The aim of this part of the work was to locate the biaxial strain in the (001) plane for which the density of TiNiSi2 (P4/mmm) equals 5.13 g/cm³ within a tolerance of 0.01 g/cm³. The calculations were carried out with PBE in VASP. Since runs are possible only at -2, -1, 0, +1 and +2 %, the answer is restricted to these values.

An initial calculation at 0 % yields 5.25 g/cm³. It is known that stretching a crystal usually lowers its density. As the current result was too high, this pointed to +2 % as the next setting, and the run there gave 5.13 g/cm³. This is close enough to the target of 5.13 g/cm³ to fall within the tolerance, which ended the search.